For Ag2Au5 (R-3m), the in-plane stress is to be brought to 1.64 GPa, within 0.30 GPa, by choice of biaxial strain in the (0001) plane. Each run is a calculation with EAM in LAMMPS. The set of settings for which results can be obtained is limited to -1.5, -0.75, +0.75 and +1.5 %.

Starting at +1.5 % gives 2.69 GPa. The last result is too high, and more stretching needs more tensile stress. Accordingly, -0.75 % is tried next. It yields -1.65 GPa.

From the last two runs, a straight line puts the target near +0.96 %. Taking the closest setting, +0.75 %, gives 1.44 GPa. This meets the target 1.64 GPa within the tolerance. The search ends, having taken three runs.